We look for a crystal among 11 crystals with the Heusler structure that contain tungsten with a Drude plasma energy of 8.66 eV, to within 0.10 eV. Each candidate is calculated separately, using PBEsol in the unnamed code.

Earlier calculations give the volume per atom of each candidate, listed in the table below.

```
candidate	volume per atom (Å³)
AlRu2W	14.0
RuWGe2	14.3
Ta2IrW	16.1
PtWGe2	14.9
IrWGe2	14.4
TiTaW2	16.0
TaW2Mo	16.0
RuWMo2	15.0
Ti2TaW	16.1
TaWMo2	15.9
TaNb2W	17.0
```

In earlier results for crystals with the Heusler structure that contain tungsten, the Drude plasma energy has mostly been higher where the volume per atom is larger, so the volume per atom serves as a guide for picking candidates. First up is TaWMo2, with a result of 7.61 eV. That is too low, so the next candidate has a larger volume per atom: TaNb2W, with 17.0 Å³. It gives 8.70 eV. That settles it after two runs: this crystal is the one we were looking for.